### A target density among crystals that contain germanium

Here the task is to find, among 15 crystals that contain germanium, a crystal whose density is 2.5 g/cm³, with a tolerance of 0.3 g/cm³. Each candidate is calculated separately with r2SCAN, running GPAW 26.7.0.

I already know the mean atomic mass of all candidates. Here it is:

```
candidate       structure  mean atomic mass (u)
SiGe5N8             F-43m                 35.95
Si11Ge                 C2                 31.80
Ge3SnTe4             C2/m                105.88
CoCu2GeTe4          I-42m                 96.13
Co2Ge            P6_3/mmc                 63.50
Ge6Sn2TeSe7            Pm                 84.60
Zr2Ge2SnC           I-4m2                 76.40
Zr3Ge3N8               C2                 43.12
Si7Ge                  R3                 33.65
NbSi3Ge3C             R3m                 50.88
ZnAu2GeSe2S2         Fmm2                 94.25
RhGe          zinc blende                 87.77
GeC              wurtzite                 42.32
W3Si4Ge2             Fmm2                 89.90
Al2Ga5Ge             P3m1                 59.40
```

I rely on a pattern seen earlier for crystals that contain germanium: those with a higher mean atomic mass mostly show a higher density.

To begin, I calculate Zr2Ge2SnC and obtain a density of 5.4 g/cm³. Too high, then. I move to GeC, whose mean atomic mass is lower at 42.32 u, and get 5.9 g/cm³. The rule of thumb does not hold for GeC, whose result moved away from the target. Evidently the mean atomic mass is not everything. The search goes on. Since the value lies above the target, I choose a crystal with a lower mean atomic mass. This is Si7Ge (33.65 u), which gives 3.0 g/cm³. A linear estimate from the last two runs gives a mean atomic mass of about 32.16 u. The closest candidate still available is Si11Ge, at 31.80 u, and it comes out at 2.6 g/cm³. This is close enough to the target of 2.5 g/cm³, so I stop here with this crystal after four runs.